## The band gap of Na3BS3 (C2/c) as we varied the share of S replaced by Se

We wanted to find the share of S replaced by Se at which Na3BS3 (C2/c) had a band gap of 2.62 eV, give or take 0.03 eV. For that we ran r2SCAN in VASP 6.6.1. Only the settings 0, 33.3, 66.7, 83.3 and 100 % are admissible for the calculations.

Our first try was at 83.3 %, which came out at 2.52 eV.
That was too low, and from one run we could not tell which way to move, so we ran a second one at 100 %. It gave 2.45 eV.
Joining the last two results with a straight line pointed to about 59 % for the target. The run at 66.7 %, the nearest available setting, gave 2.63 eV.
That was within the tolerance, so we stopped there.